**Search for a target transverse speed of sound in a set of crystals that contain strontium**

Among 13 crystals that contain strontium, a crystal with a transverse speed of sound of 3.86 km/s, within 0.10 km/s, is sought. The candidates are calculated individually with SevenNet-l3i5 in SevenNet 0.13.0.

Earlier calculations provide the volume per atom for every candidate, as given in the following table.

| candidate | structure | volume per atom (Å³) |
|---|---|---|
| Ba2SrSn3O9 | Cmmm | 14.4 |
| Sr2Ti2P2OF2 | I4/mmm | 17.4 |
| BaSrZr2O6 | Pmn2_1 | 14.9 |
| SrRuSe3 | cubic perovskite | 25.6 |
| SrZrNi4Si4 | P4mm | 14.8 |
| Sr3Ca5 | I4/mmm | 46.9 |
| Sr2TaAlO6 | P4/mcc | 12.3 |
| BaSr2Hf3O9 | P-3m1 | 14.4 |
| Sr2ZrTiO6 | Fm-3m | 13.5 |
| Sr2Li2SeSF2 | P4mm | 18.7 |
| Sr2LiAuO4 | P4/mmm | 14.5 |
| SrCa2F6 | P-3m1 | 14.9 |
| Sr2TiGeO6 | Fm-3m | 11.8 |

In earlier results for crystals that contain strontium, the volume per atom and the transverse speed of sound mostly move in opposite directions, so that a larger volume per atom tends to accompany a lower transverse speed of sound. This informs the choice of candidate. For the first candidate, Sr2LiAuO4, the transverse speed of sound comes out as 2.62 km/s. Since the value falls short of the target, the next candidate has a smaller volume per atom. This is Sr2TiGeO6 (11.8 Å³), which yields 4.28 km/s. Drawing a straight line through the last two points gives a volume per atom of approximately 12.5 Å³. Among the candidates not yet calculated, Sr2TaAlO6 (12.3 Å³) is nearest, and it gives 3.81 km/s. With this result inside the tolerance, the crystal is identified and the search stops.